### Picking a crystal from crystals of three elements by its Young's modulus

We search 10 crystals of three elements for a Young's modulus of 57.6 GPa, within 9.0 GPa, running PET-OMat-S in UPET 0.3.1 for one candidate at a time.

The candidates and their mean nearest-neighbour distance, as found in earlier calculations, are these:

| candidate | structure | mean nearest-neighbour distance (Å) |
|---|---|---|
| Al5Cu3Ag2 | C2/m | 2.514 |
| GaAlN2 | P-4m2 | 1.922 |
| Mn3PdN | Pm-3m | 2.131 |
| MnCrSe2 | P-3m1 | 2.648 |
| Mn6SiGe | P4/mmm | 2.542 |
| Cu7Ag2Pt3 | P-4m2 | 2.639 |
| YSc3N | Pm-3m | 2.519 |
| In3BAs4 | Pm | 2.391 |
| Nb3VO8 | Cmmm | 2.032 |
| TiVSi4 | P2/c | 2.493 |

Among crystals of three elements, a larger mean nearest-neighbour distance has mostly gone with a lower Young's modulus in earlier results, and this guides which candidate we try.

The calculation for TiVSi4, our first candidate, gives a Young's modulus of 282.4 GPa. The value is above the target. A larger mean nearest-neighbour distance is therefore sought, and MnCrSe2 (2.648 Å) is calculated next, giving 65.8 GPa. The value is within the tolerance, so the search ends with this crystal after two runs.